The isotopically pure lattice thermal conductivity at 300 K of crystals of space group I4/mmm and the choice of a crystal

The question is which of 8 crystals of space group I4/mmm has an isotopically pure lattice thermal conductivity at 300 K of 18 W/(m K), within 1 W/(m K). The isotopically pure lattice thermal conductivity at 300 K is calculated with PBEsol in Quantum ESPRESSO 7.5, one candidate at a time.

Earlier calculations supply the Debye temperature of the candidates, which the table below collects.

| candidate | elastic Debye temperature (K) |
|---|---|
| Mg2ZnO3 | 733.7 |
| Cs2HgO2 | 138.1 |
| Ca2ZnN2 | 478.5 |
| Rb2HgO2 | 173.5 |
| K2MgF4 | 418.1 |
| Na2HgO2 | 264.9 |
| Sr2HgN2 | 292.4 |
| Li2CN2 | 473.6 |

In crystals of space group I4/mmm, as earlier results show, the isotopically pure lattice thermal conductivity at 300 K mostly rises with the Debye temperature, being higher where the Debye temperature is higher, and the choice follows this.

1. The first candidate is Ca2ZnN2, with an isotopically pure lattice thermal conductivity at 300 K of 12 W/(m K).
2. This result is too low, so a crystal with a higher Debye temperature is taken next: Mg2ZnO3, with a Debye temperature of 733.7 K. It gives 18 W/(m K).

With this value inside the tolerance, the search is complete after two runs.